The task is to find the pressure at which the volume per atom of In3Ni2Pd (Cmmm) reaches 16.537 Å³, within 0.070 Å³. PBEsol calculations in SIESTA provide the answer. We can run calculations only at 0, 3, 6 and 12 GPa.

At 0 GPa, the first run yields 17.918 Å³. The current result is too high, and pressure lowers the volume per atom. The search therefore tries 3 GPa next and obtains 17.506 Å³. A straight line through the last two runs reaches the target at about 10.1 GPa. The nearest available setting is 12 GPa, which gives 16.513 Å³. The result lies within the tolerance, which ends the search after three runs.